# Search over biaxial strain in the (0001) plane for a target density in Ti4In2CO (P-3m1)

For Ti4In2CO (P-3m1), we look for the biaxial strain in the (0001) plane that gives a density of 6.327 g/cm³ within 0.006 g/cm³, using MACE-MPA-0 calculations in MACE. The setup permits runs at -1.5, -1, -0.5 and 0 %. No intermediate or further settings enter the calculation.

Starting at 0 %, we find 6.246 g/cm³. So far the value is too low. We know that stretching a crystal usually lowers its density. The next run therefore uses −0.5 % and returns 6.286 g/cm³. A linear estimate from the last two runs places the target near −1.01 %. We run at −1 %, the closest setting available, and obtain 6.325 g/cm³. With this result inside the tolerance around the target of 6.327 g/cm³, the search concludes after three runs.